## Screening crystals that contain germanium for a target formation energy

Here is how I searched 9 crystals that contain germanium for a formation energy of -2.8123 eV/atom, within 0.1000 eV/atom. The runs used MACE-MPA-0 in MACE 0.3.16, one candidate at a time. From earlier calculations, the candidates have the following mean nearest-neighbour distances.

\begin{tabular}{lrr}
\hline
candidate & structure & mean nearest-neighbour distance (Å) \\
\hline
GeSnTe2 & Cm & 2.915 \\
HfSi2GeS8 & P3m1 & 2.171 \\
Mo5Ge6Pb & P3m1 & 2.607 \\
Zr2HfGeO8 & Amm2 & 1.975 \\
HfTiSiGeO8 & Pm & 1.894 \\
Ba2ZrGeO6 & P4/mmm & 2.171 \\
NiPtGe2 & P2\_1/m & 2.426 \\
GdCo2SiGe & I4mm & 2.447 \\
YMn6Ge6 & P6/mmm & 2.557 \\
\hline
\end{tabular}

Earlier results for crystals that contain germanium show that those with a larger mean nearest-neighbour distance mostly have a higher formation energy. I used that to pick the next candidate.

I started with YMn6Ge6, which gave -0.3525 eV/atom. The result was above the target. So I went to a smaller mean nearest-neighbour distance and chose Zr2HfGeO8 (1.975 Å). That gave -3.0071 eV/atom. That falls short. A crystal with a larger mean nearest-neighbour distance should help, so I ran Ba2ZrGeO6, whose mean nearest-neighbour distance is 2.171 Å. It gave -2.8007 eV/atom. The answer is Ba2ZrGeO6, with -2.8007 eV/atom. I needed three runs in total.